Picking a crystal with a given density from crystals that contain vanadium

Using PBE in VASP, we calculate the density of 15 crystals that contain vanadium one by one until one comes within 0.3 g/cm³ of 10.5 g/cm³. The table below gives the mean atomic mass of each candidate, which is known beforehand.

| candidate | structure | mean atomic mass (u) |
|---|---|---|
| Cs4VInP4 | I222 | 82.13 |
| VMoB2 | I4_1md | 42.13 |
| VWCO | P3m1 | 65.70 |
| VCrCN | R3m | 32.24 |
| TaV4CrO12 | Cmmm | 34.93 |
| TaNb2VO10 | P1 | 41.26 |
| TaVO5 | Cmmm | 44.56 |
| HfV | CsCl type | 114.72 |
| TaVC2 | P4/mmm | 63.98 |
| V6AlSiC4 | P-6m2 | 34.06 |
| MgV2O6 | C2/m | 24.69 |
| Hf2VMoSi4 | Pmmm | 77.03 |
| VN | zinc blende | 32.47 |
| TaNbV2O8 | C222 | 41.98 |
| V6SiGe | Pm-3 | 50.80 |

The choice is guided by a trend seen in earlier results for crystals that contain vanadium: the ones with a higher mean atomic mass mostly have a higher density.

First up is VCrCN, with a density of 6.0 g/cm³. Too low, so the next candidate should have a higher mean atomic mass. We take Cs4VInP4 (82.13 u) and get 3.8 g/cm³. Cs4VInP4 does not follow the rule of thumb: its result moved away from the target. So the mean atomic mass is not everything, and we continue. To bring the value up, we choose a crystal with a higher mean atomic mass, namely HfV (114.72 u). The result is 10.4 g/cm³. This is close enough to the target of 10.5 g/cm³, so the search ends with this crystal after three runs.